## Among films that contain gallium: a crystal with a specified electron affinity

Calculations with revTPSS in VASP are run on one candidate at a time to find which of 8 films that contain gallium has an electron affinity of 3.809 eV, within 0.010 eV. The geometries used were relaxed with r2SCAN in advance. Earlier calculations give the following band gap for each candidate.

| candidate | crystal structure | film | band gap (eV) |
|---|---|---|---|
| Al4GaSb5(100) | Imm2 | 8.7 Å | 0.8 |
| AlGa2Sb2As(100) | Imm2 | 8.6 Å | 0.6 |
| Al2GaAs2P(010) | Imm2 | 5.9 Å | 0.5 |
| GaIn2SbAs2(100) | Imm2 | 8.6 Å | 1.1 |
| AlGa4Sb5(100) | Imm2 | 8.7 Å | 0.7 |
| AlGa4Sb2As3(11-20) | R3m | 8.3 Å | 0.9 |
| MgScGaO4(11-20) | R3m | 6.6 Å | 3.4 |
| AlGa2In2Sb5(11-20) | R3m | 9.0 Å | 0.8 |

Earlier results for films that contain gallium show that those with a larger band gap mostly have a smaller electron affinity, which guides the choice.

First comes AlGa2Sb2As(100). Its electron affinity is 4.139 eV. Above target. Next is GaIn2SbAs2(100), whose band gap is larger, at 1.1 eV. It returns 3.808 eV. That matches the target of 3.809 eV within the tolerance, so this is the crystal looked for, found after two runs.